At what share of Bi replaced by As does the mean nearest-neighbour distance of Mg3Bi2 (C2/m) come to 2.8159 Å, within 0.0100 Å? To find out, calculations were run with PBEsol in VASP. Calculations are available only at the settings 0, 25, 50, 75 and 100 %.

At 100 %, the first calculation yields 2.6643 Å. The result of the first run, made at an end of the range, is too low. Only settings on one side are left, and 75 % comes next, giving 2.6782 Å.

Since the previous step was in the right direction but too short, the search goes further, to 50 %, where the result is 2.7387 Å. From the last two runs, a linear estimate puts the target at roughly 18 %. At 25 %, the nearest setting available, the result is 2.8138 Å. That result is within the tolerance, and the search is complete after four runs.

For reference, the runs described above are given below in the order in which they were made.

| share replaced (%) | mean nearest-neighbour distance (Å) |
|---|---|
| 100 | 2.6643 |
| 75 | 2.6782 |
| 50 | 2.7387 |
| 25 | 2.8138 |